### Adjusting the biaxial strain in the (001) plane to set the effective hole mass of AlGaS3 (Cc)

We want to find the biaxial strain in the (001) plane at which AlGaS3 (Cc) has an effective hole mass of 1.441 mₑ, give or take 0.006 mₑ. The runs use r2SCAN in GPAW 26.7.0. Only the settings -1.5, -0.75, 0, +0.75 and +1.5 % can be computed, and the search is restricted to these values.

Our starting point is 0 %, which gives 1.425 mₑ.
The value is below the target. With only one point we cannot tell the direction, so we try -0.75 % next and get 1.393 mₑ.
The last step went the wrong way, so we try +1.5 %, on the other side. It gives 1.484 mₑ.
Drawing a straight line through the last two results, we expect the target at about +0.44 %. The nearest setting we can use is +0.75 %, and it gives 1.456 mₑ.
Between the neighbouring settings 0 % and +0.75 % the result crosses the target of 1.441 mₑ, but neither run is within the tolerance. We therefore report the closer one, +0.75 %, with 1.456 mₑ. A straight line through the two results suggests the target lies at about +0.39 %.